We are looking among 15 crystals of two elements for one with a maximum zone-centre phonon frequency without LO shift of 206 cm⁻¹, give or take 30 cm⁻¹. Each candidate is calculated separately with PET-MAD-S 1.6 in UPET 0.3.1. We already have the volume per atom for all candidates from earlier calculations. Here they are.

```
candidate    structure  volume per atom (Å³)
Si9C               R3m                  18.1
ZnTe       zinc blende                  28.5
LiF           wurtzite                   9.9
YIn          CsCl type                  26.5
HgS        zinc blende                  26.2
Ti3S4           P6_3/m                  18.8
HfB2            P6/mmm                   9.8
Si3Ge              R3m                  20.8
BiTe         rock salt                  33.7
Ti9Nb            P-6m2                  17.6
Si3Ge            P-4m2                  20.8
ScNi2      cubic Laves                  13.4
HfRu         CsCl type                  17.0
RbN3            P4/mmm                  19.6
ZrO2          P4_2/mnm                  12.9
```

We can use what is known for crystals of two elements. In earlier results, those with a larger volume per atom mostly had a lower maximum zone-centre phonon frequency without LO shift, so that is how we pick.

The first calculation, for RbN3, gives a maximum zone-centre phonon frequency without LO shift of 2162 cm⁻¹.

Since that is too high, we choose BiTe, with a larger volume per atom of 33.7 Å³, and obtain 91 cm⁻¹.

That is too low, so the next pick has a smaller volume per atom: ZnTe, at 28.5 Å³. It gives 180 cm⁻¹.

This is the crystal we were after, found after three runs.